### Matching a required mean nearest-neighbour distance of Ga7Sb3As4 (R3) through the share of As replaced by P

This search looked for the share of As replaced by P that gave Ga7Sb3As4 (R3) a mean nearest-neighbour distance of 2.494 Å, within 0.008 Å. The mean nearest-neighbour distance was calculated with PBEsol, using CP2K 2026.2. Calculations could be done only for the settings 0, 25, 50 and 75 %, and no values between or beyond these were available.

The first run, at 0 %, gave 2.517 Å. Since the first run had been at the end of the available settings and its value was too high, the remaining candidates all lay on one side. Running 25 % next gave 2.478 Å. The results for 0 % and 25 %, two neighbouring settings, bracketed 2.494 Å, but neither was close enough. The search therefore ended without a match. 25 % was the closest, giving 2.478 Å, and a straight line between the two points crossed the target near 15 %.